**The biaxial strain in the (11-20) plane at which Al3InP4 (P3m1) reaches a given band gap**

Search for the biaxial strain in the (11-20) plane that brings the band gap of Al3InP4 (P3m1) to 1.078 eV, within 0.020 eV. The values are calculated with PBEsol in SIESTA. The atomic positions and cells were relaxed with PBE before this step. Only the following settings are available: 0, +1, +2 and +3 %.

At 0 %, the first run gives 1.397 eV. A value that is too high at an end setting leaves one direction open. The search takes that direction. +2 % gives 1.192 eV. From the last two runs, a straight line puts the target at about +3.1 %. At +3 % the value is 1.082 eV. This lies within the tolerance. The search ends.

The table lists all runs described above, in the order they were made.

```
strain (%),band gap (eV)
0,1.397
2,1.192
3,1.082
```